### Which of the films that contain selenium meets an electron affinity target

Of 12 films that contain selenium, which reaches an electron affinity of 4.471 eV (tolerance 0.080 eV)? Each candidate is calculated in turn with PBE in SIESTA 5.4.2. Structures: relaxed with PBEsol before these calculations.

Candidates and their band gap from prior calculations:

| candidate | crystal structure | film | band gap (eV) |
|---|---|---|---|
| Zn5TeSe3S(010) | Imm2 | 6.0 Å | 1.78 |
| Na2Li2TeSe(11-20) | R3m | 7.1 Å | 2.35 |
| Ca4Sb2Se(11-20) | P-6m2 | 7.4 Å | 0.78 |
| Zn5TeSe2S2(11-20) | R3m | 6.0 Å | 2.42 |
| Zr3Sn3Se2S10(110) | – | 8 Å, Se at the surface | 0.72 |
| Pb2SeS(11-20) | R-3m | 8.5 Å | 1.19 |
| HgPb3Te3Se(010) | Amm2 | 12.1 Å | 1.06 |
| LiAsSe2(010) | Cc | 8.1 Å | 0.75 |
| MgHgTeSe(11-20) | R3m | 8.9 Å | 1.53 |
| Pb6SeS5(010) | C2/m | 12.6 Å | 1.00 |
| Zn2SeS(100) | Pmn2_1 | 5.8 Å | 2.97 |
| Pb5SeS4(11-20) | R-3m | 4.2 Å | 1.74 |

Guide for the search: in films that contain selenium, earlier results pair a larger band gap mostly with a smaller electron affinity.

The first candidate, Zn5TeSe3S(010), gives 3.327 eV.

Being below the target, this result points to a crystal with a smaller band gap. Ca4Sb2Se(11-20), whose band gap is 0.78 eV, gives 2.476 eV.

The value for Ca4Sb2Se(11-20) went the wrong way. The band gap is evidently not the only factor. Since the value is below the target, Zr3Sn3Se2S10(110) follows, with its smaller band gap of 0.72 eV. It gives 5.125 eV.

The result is too high. The next candidate is LiAsSe2(010), with a larger band gap of 0.75 eV. It gives 4.481 eV.

That matches the target within tolerance. The search ends with this crystal.